Search over biaxial strain in its plane for a target mean nearest-neighbour distance in GeBiSbS4 (single layer)

Using MACE-MPA-0 in MACE 0.3.16, we searched for the biaxial strain in its plane that brings the mean nearest-neighbour distance of GeBiSbS4 (single layer) to 2.7292 Å, with a tolerance of 0.0008 Å. Only the settings 0, +0.5, +1 and +2 % were available for runs, and no values between them have been computed.

The search opened with a run at +2 %, which gave 2.7417 Å.

The value obtained so far was too high, and since stretching a crystal usually moves its atoms apart, the search moved to +0.5 %, which gave 2.7294 Å.

This lies within the tolerance, so the search ended here after two runs.